**Finding the biaxial strain in the (001) plane that gives Ga3Ni9C (P4/mmm) a chosen strain normal to the plane**

Calculations with PET-OMat-S, run in UPET, can tell us at which biaxial strain in the (001) plane the strain normal to the plane of Ga3Ni9C (P4/mmm) comes to 2.042 %, within a tolerance of 0.200 %. Only the following settings can be computed: -1.5, -0.75, +0.75 and +1.5 %.

We begin at +0.75 %, which gives -0.989 %. The value so far is too low. Since a crystal that is stretched in a plane usually gets thinner across it, the next setting to try is -0.75 %, on the side this points to. It gives 0.993 %.

A linear estimate from the last two runs puts the target near -1.54 %. The nearest setting we can use is -1.5 %, and it yields 2.002 %. That result lies within the tolerance, and the search ends here, after three runs.

Here are the same runs again, set out in a table in the sequence in which they were done.

| strain (%) | normal strain (%) |
|---|---|
| 0.75 | -0.989 |
| -0.75 | 0.993 |
| -1.5 | 2.002 |